Adjusting the biaxial strain in the (0001) plane to set the volume per atom of Hf4TiCN4 (R3m)

Using VASP with PBEsol, we search for the biaxial strain in the (0001) plane at which the volume per atom of Hf4TiCN4 (R3m) comes to 10.93 Å³ within 0.03 Å³. The calculations are limited to a fixed set of settings, namely -4.5, -3, -1.5 and 0 %.

The search begins at 0 %, with a result of 11.13 Å³. It is well established that stretching a crystal usually gives it more volume. With the current value too high, the sensible next choice is -3 %, and it yields 10.73 Å³.

A straight line through the last two runs reaches the target at about -1.5 %. The nearest available setting is -1.5 %, which gives 10.93 Å³. This meets the tolerance, and the search ends here, having taken three runs in total.